The task was to find a crystal with an elastic constant C12 of 30.79 GPa, within 6.00 GPa, among 10 crystals of space group R-3m. Calculations used PET-OMat-S in UPET 0.3.1, one crystal after another. Earlier calculations gave the mean nearest-neighbour distance of each candidate. The table lists them.

| candidate | mean nearest-neighbour distance (Å) |
|---|---|
| Hf3RuN4 | 2.2161 |
| GaTlCo4Re2 | 2.4788 |
| InCuO2 | 1.9355 |
| ScTlTe2 | 3.0890 |
| Ag2SeS | 2.6757 |
| Cd2BiCl | 3.0671 |
| Sb | 2.9502 |
| TlSbTe2 | 3.1990 |
| Li4InAuGe2 | 2.6834 |
| Ni2PdPt | 2.6273 |

Among crystals of space group R-3m, a larger mean nearest-neighbour distance had mostly gone with a lower elastic constant C12 in earlier results. We used this to choose.

The search began with InCuO2, which gave 64.79 GPa.

The result was above the target. We chose Hf3RuN4, whose mean nearest-neighbour distance was larger at 2.2161 Å. It gave 164.52 GPa.

The result for Hf3RuN4 moved away from the target. This went against the rule of thumb. So mean nearest-neighbour distance was not all that counted. The search went on. With the result too high, ScTlTe2 is calculated next, as its mean nearest-neighbour distance of 3.0890 Å is larger. The value obtained is 16.28 GPa.

The linear estimate gave a mean nearest-neighbour distance of about 3.0036 Å. Sb, at 2.9502 Å, was the nearest candidate left. Its result was 29.93 GPa.

This was the crystal we were looking for. The search stopped.